This search uses LAK in VASP 6.6.1 to calculate the band gap of 10 crystals that contain aluminium, one at a time, until one comes to 3.71 eV within 0.10 eV. For the record, PBE was used to relax the crystal structures before these values were calculated. Each candidate's mean atomic mass is already available. Here they are.

| candidate | mean atomic mass (u) |
|---|---|
| Mn2AlBi (Pmn2_1) | 86 |
| Al2Ga2AsP3 (Amm2) | 45 |
| LuAlGa2O6 (R3) | 44 |
| LiHf2AlO6 (Pmm2) | 49 |
| Al3GaIn2P6 (P31m) | 47 |
| AlFeBiAsO6 (R3) | 46 |
| AlGaInP3 (Cm) | 51 |
| Zr4AlN3 (P6_3/mmc) | 54 |
| ScAlGa2O6 (Cm) | 31 |
| Al3B5N8 (C2) | 15 |

Previous results for crystals that contain aluminium point to a simple pattern. Where the mean atomic mass is higher, the band gap is mostly smaller, and the search follows that.

Candidate one is Al3GaIn2P6, and it gives 2.25 eV.

That is too low, so a crystal with a lower mean atomic mass is next: ScAlGa2O6, whose mean atomic mass is 31 u. It gives 3.59 eV.

Since the value falls short, we turn to Al3B5N8, with a lower mean atomic mass of 15 u. The result is 3.72 eV.

This crystal meets the target, so the search is done.